The aim of this series of runs is to find the biaxial strain in the (001) plane at which the minimum direct gap of Ta2O5 (Pmm2) reaches 2.555 eV, within 0.010 eV. Each run is a PBEsol calculation in ABINIT. Because runs are possible only at 0, +1, +2 and +3 %, any setting outside this list lies beyond what the data set can address.

At +3 %, the starting point, the calculation yields 2.341 eV. The search began at one end of the settings, where the result turned out too low. Only one direction was left open after that, and the following run, at +2 %, gave 2.463 eV.

From a straight line through the previous two points, the target should lie at about +1.2 %. The run at +1 %, the closest setting available, returns 2.549 eV. With this the search was complete, since the result is within the tolerance.